We have 10 germanium-doped crystals that contain tellurium. We want one whose change in volume per atom is −0.526 %, give or take 0.100 %. The change in volume per atom comes from r2SCAN calculations in VASP, one crystal after another. Earlier calculations give the distance to the site's neighbours of each candidate:

| candidate | crystal structure | defect | mean distance to neighbours (Å) |
|---|---|---|---|
| MgTe | wurtzite | Ge-doped, cell of 36 atoms | 2.7356 |
| ZnCuAgSiTe4 | I-4 | Ge-doped, cell of 32 atoms | 2.6373 |
| Sb4Te5Se | P-1 | Ge-doped, cell of 30 atoms | 2.9959 |
| CdTe | zinc blende | Ge-doped, cell of 32 atoms | 2.8984 |
| In3CuP2Te2 | P-4m2 | Ge-doped, cell of 32 atoms | 2.5822 |
| KPTeH2O3 | Cm | Ge-doped, cell of 32 atoms | 1.7972 |
| LiGaTe2 | I-42d | Ge-doped, cell of 40 atoms | 2.7459 |
| GaIn2Te2Se | P3m1 | Ge-doped, cell of 24 atoms | 2.9642 |
| SnTe | rock salt | Ge-doped, cell of 32 atoms | 2.9244 |
| Mg2InAgTe4 | I-42m | Ge-doped, cell of 32 atoms | 2.7610 |

For germanium-doped crystals that contain tellurium, a larger distance to the site's neighbours mostly means a smaller change in volume per atom. We use this to choose the next candidate.

We start with Ge-doped In3CuP2Te2. The result is 0.662 %. This is too high. So the next crystal should have a larger distance to the site's neighbours. We take Ge-doped SnTe, with distance to the site's neighbours 2.9244 Å. It gives −2.635 %. A straight line through the last two results reaches the target at a distance to the site's neighbours near 2.7055 Å. The closest candidate still left is Ge-doped MgTe (2.7356 Å), which gives −0.457 %. This is the crystal we wanted. It took three runs.